**Number of layers required for a given band gap in GaSe (P-6m2)**

The aim is the number of layers giving GaSe (P-6m2) a band gap of 1.569 eV, within 0.050 eV, found by r2SCAN+D3(BJ) calculations in GPAW. The calculations use structures relaxed earlier with PBE+D3(BJ). Results are available solely for 1, 2, 3 and 4 layers.

Initially, at 1 layer, the value is 2.543 eV.
Since the result at the extreme setting was already too high, the search continues on the one remaining side with 2 layers, which gives 1.964 eV.
Going further in the same direction, the run at 4 layers gives 1.562 eV.
This meets the target within the tolerance and concludes the search.

A complete list of the runs, in the order made, follows.

| layers | band gap (eV) |
|---|---|
| 1 | 2.543 |
| 2 | 1.964 |
| 4 | 1.562 |